# A defect formation energy to order: picking from gallium vacancies

Among 11 gallium vacancies, we look for one whose defect formation energy is 2.23 eV, give or take 0.30 eV, using PBE in the unnamed plane-wave code to calculate one candidate after another. From earlier calculations, the outward shift of the neighbours of each candidate is already known:

```
candidate  crystal structure                                      defect  mean outward shift of neighbours (Å)
YGaIn2N4                  Cm                Ga vacancy, cell of 31 atoms                                   0.4
GaAlP2                Pmn2_1                Ga vacancy, cell of 31 atoms                                  -0.1
AlGaCu2O4              P-3m1                Ga vacancy, cell of 31 atoms                                   0.1
Sc3GaO6                  R-3                Ga vacancy, cell of 39 atoms                                   0.1
ScGaO3                    Cm  Ga vacancy (6-fold site), cell of 29 atoms                                   0.4
GaInTe2               P4/mmm                Ga vacancy, cell of 31 atoms                                   0.1
Ga2SbAs                P-4m2                Ga vacancy, cell of 31 atoms                                  -0.3
CaGa4O7                 C2/c  Ga vacancy (site 2 of 2), cell of 23 atoms                                   0.2
ScGa3O6                   Cm  Ga vacancy (site 1 of 3), cell of 29 atoms                                   0.2
AlGa3O6                   Cm  Ga vacancy (site 2 of 3), cell of 39 atoms                                   0.1
GaP              zinc blende                Ga vacancy, cell of 31 atoms                                  -0.1
```

Earlier results for gallium vacancies show that those with a larger outward shift of the neighbours mostly have a higher defect formation energy. This guides the choice of the next candidate. For the Ga vacancy in ScGa3O6, the first candidate, the result is 8.34 eV. That is too high, so the next candidate should have a smaller outward shift of the neighbours: the Ga vacancy in Ga2SbAs, at -0.3 Å. It gives 2.26 eV. This crystal meets the target, and the search stops here.